The density of Al3GaO6 (Cm) as the biaxial strain in the (010) plane is varied

Using the unnamed code and r2SCAN, we look for the biaxial strain in the (010) plane at which the calculated density of Al3GaO6 (Cm) equals 4.414 g/cm³, allowing a deviation of 0.010 g/cm³. The calculations in this exercise can only be run at the following settings: -4.5, -3, -1.5 and 0 %.

A first run at 0 % gives a value of 4.228 g/cm³. Since the value is too low and stretching a crystal usually lowers its density, there is no need to test settings on the other side. The next run, at −3 %, produces 4.416 g/cm³.

Since the value now falls within the tolerance, no further runs are needed, and the search finishes after two runs. For an exact value of 4.414 g/cm³, interpolation between the runs gives a setting of about −2.97 %.